### Finding the biaxial strain in the (001) plane at which LiCdAu2Pt4 (Pmmm) reaches a given mean nearest-neighbour distance

For LiCdAu2Pt4 (Pmmm), the biaxial strain in the (001) plane was sought at which the mean nearest-neighbour distance equalled 2.738 Å to within 0.003 Å. The runs used LDA in Quantum ESPRESSO. Calculations could be carried out only at -1.2, 0, +1.2 and +2.4 %.

At 0 %, the first run gave 2.715 Å. Because stretching a crystal usually moves its atoms apart, a result that was too low indicated which side to search next. The workflow ran +1.2 % and obtained 2.736 Å. With the result within the tolerance around the target of 2.738 Å, the search was complete after two runs.